### Tuning the volume per atom of YRu2P2 (I4/mmm) by strain along [001] under uniaxial stress

Goal: find the strain along [001] under uniaxial stress that brings the volume per atom of YRu2P2 (I4/mmm) to 15.759 Å³ within 0.020 Å³, using r2SCAN+SOC calculations in the unnamed code. My runs are limited to -2, -1, 0, +1 and +2 %.

The first run, at 0 %, gives 15.558 Å³.

Status: the value is too low. From physics, stretching a crystal usually gives it more volume. I therefore ran +2 % next, which returned 15.754 Å³.

That meets the target within tolerance. I ended the search after two runs.